This search looked for a crystal among 11 films that contain indium whose surface energy came to 1.7 J/m² within 0.1 J/m², calculating each candidate in turn with MACE-MPA-0+D3(BJ) in MACE.

Before the search, the mean nearest-neighbour distance of each candidate was known from earlier calculations. The values were these.

| candidate | crystal structure | film | mean nearest-neighbour distance (Å) |
|---|---|---|---|
| ScInCu2O4(010) | C2/m | 8.1 Å | 1.903 |
| In6SbAs2P3(10-10) | P31m | 6.4 Å | 2.568 |
| In3AsPN(010) | Cm | 8.1 Å | 2.278 |
| AlInP2(11-20) | R3m | 8.1 Å | 2.386 |
| InP(110) | zinc blende | 10.5 Å | 2.529 |
| InSe(001) | Pnnm | 6.2 Å | 2.593 |
| AlIn2Cu3O6(100) | C2/m | 21.4 Å | 1.898 |
| AlIn5N6(10-10) | P31m | 10.4 Å | 2.038 |
| InS(001) | Pnnm | 5.9 Å | 2.461 |
| InSb(110) | zinc blende | 11.7 Å | 2.817 |
| GaIn2AsP2(100) | Imm2 | 6.2 Å | 2.429 |

In earlier results for films that contain indium, those with a larger mean nearest-neighbour distance had mostly shown a lower surface energy. The candidates were selected on this basis.

AlIn2Cu3O6(100) was calculated first and gave 1.9 J/m².

The value lay above the target. AlIn5N6(10-10), with a larger mean nearest-neighbour distance of 2.038 Å, was calculated next and gave 1.7 J/m².

With this result, the crystal that had been sought was found after two runs.